This search examines 12 films that contain titanium for a surface energy of 1.690 J/m², with a tolerance of 0.060 J/m². Each candidate is calculated individually with PBE, using VASP.

Values of the mean nearest-neighbour distance from earlier calculations are listed below for all candidates.

```
candidate         crystal structure    film  mean nearest-neighbour distance (Å)
TiVO4(100)                     Cmmm   9.8 Å                                1.869
TiO2(100)                    rutile   9.3 Å                                1.856
TiAl6W(010)                    C2/m   7.6 Å                                2.665
TiAlAs(010)                    Fdd2   6.7 Å                                2.617
TiSi(110)                 rock salt   3.6 Å                                2.462
TiIrSi2(010)                 Pmc2_1   4.7 Å                                2.442
TiMo5(101)                   P4/mmm  12.0 Å                                2.646
TiSi2(001)                     Cmcm   3.6 Å                                2.452
Ti3NiPt2Ge3(100)              I-4m2   6.2 Å                                2.465
TiCuSn(10-10)                P6_3mc   3.8 Å                                2.710
TiAl2(010)                     Cmmm  18.2 Å                                2.730
ZrTiS4(010)                  P2_1/m   7.5 Å                                2.336
```

Since earlier results for films that contain titanium show a higher surface energy mostly where the mean nearest-neighbour distance is larger, the candidates are chosen with this in view.

For Ti3NiPt2Ge3(100), the first candidate, the surface energy comes out as 1.938 J/m². This is too high, so a crystal with a smaller mean nearest-neighbour distance is taken next. The choice is ZrTiS4(010), with a mean nearest-neighbour distance of 2.336 Å, and it gives 0.443 J/m². The last two results, joined by a straight line, point to a mean nearest-neighbour distance of about 2.444 Å. Calculation for the nearest remaining candidate, TiIrSi2(010) with 2.442 Å, returns 1.446 J/m². A linear estimate from the two latest results gives a mean nearest-neighbour distance of approximately 2.468 Å. Of the candidates not yet calculated, TiSi(110) lies nearest at 2.462 Å, and it yields 1.829 J/m². Since the result is too high, the search moves to a smaller mean nearest-neighbour distance. The candidate TiSi2(001), whose mean nearest-neighbour distance is 2.452 Å, gives 1.692 J/m². This crystal therefore meets the target of 1.690 J/m², and the search concludes after five runs.